Finding a crystal with a given formation energy among crystals of space group R-3m that contain phosphorus

PBEsol calculations in the unnamed code, done one candidate at a time, are used to find which of 10 crystals of space group R-3m that contain phosphorus has a formation energy within 0.020 eV/atom of -0.160 eV/atom.

Each candidate is listed with its mean atomic mass, which is known beforehand.

```
candidate  mean atomic mass (u)
In2AsP                    83.88
Ga2SbP                    73.05
CsCd4P3                   84.43
Pb6As3P                  149.89
Ga2AsP                    61.34
NaCd4P3                   70.69
K4PCl                     37.14
K4ZnP2                    40.53
Sn6As3P                   96.80
InBP2                     46.89
```

Among crystals of space group R-3m that contain phosphorus, a higher mean atomic mass has mostly gone with a higher formation energy in earlier results. This guides which candidate to try next.

Starting with In2AsP, we obtain -0.043 eV/atom.

The result is too high. Going to a lower mean atomic mass leads us to NaCd4P3 (mean atomic mass 70.69 u), with a result of -0.150 eV/atom.

This matches the target of -0.160 eV/atom within the tolerance, so this crystal is the one we were looking for, found after two runs.